We look for the biaxial strain in the (100) plane at which SiGeSnN4 (Pm) has a band gap of 3.017 eV, within 0.020 eV. The runs use GLLB-SC in GPAW 26.7.0. Before these calculations, the structures were relaxed with PBEsol. Runs can be carried out at -4.5, -3, -1.5 and 0 % and at no other setting.

The first run, at 0 %, gives 3.054 eV. The first run lies at a limit of the range, and its result is too high. Only one direction is left. The run at -1.5 % gives 2.978 eV. The search ends without a match. The neighbouring settings -1.5 % and 0 % give results on either side of 3.017 eV, and both lie outside the tolerance. The nearer of the two is 0 % (3.054 eV). Linear interpolation places the target at about -0.7 %.